Here is how I searched 16 crystals of four elements for a minimum direct gap of 3.2 eV, to within 0.2 eV. Each candidate was calculated separately with HSE06 in VASP. All structures had been relaxed with PBE first, and I used them as they were. I already had the mean atomic mass for all of them:

```
candidate    structure  mean atomic mass (u)
CdSnSeS           Pmm2                  85.5
Zr4Co4BiSb3      P-43m                  97.9
InGaZnO4           R3m                  44.8
AlIn2SbAs2       I-4m2                  88.0
TaAlSi2O8        I-4m2                  32.7
NaLaTi2O6        I-42m                  35.4
YSc6InN8          Pmm2                  36.6
LaNbSi2O8        I-4m2                  34.7
ZnHgSiS4           I-4                  60.3
LaGa3B4O12         R32                  29.2
Na3TaH6O7           R3                  21.6
NaMn2InSe4       I-42m                  70.4
Al2Au2TeSe3         C2                 101.6
La2YTaO7          Cmmm                  60.0
TiCu2WO6            R3                  45.5
Cs2BiSbO4           C2                  82.6
```

Among crystals of four elements, a higher mean atomic mass has mostly gone with a smaller minimum direct gap in earlier results. I let that steer which candidate to try. For LaGa3B4O12, my first calculation, I got 6.3 eV. That was too high. I tried NaMn2InSe4 next, with a mean atomic mass of 70.4 u, which is higher, and found 2.7 eV. Following a straight line through the last two results, the target lies at a mean atomic mass of about 64.7 u. The nearest crystal left is ZnHgSiS4 (60.3 u), and its result was 3.1 eV. So this one fits, and I did not need to look further.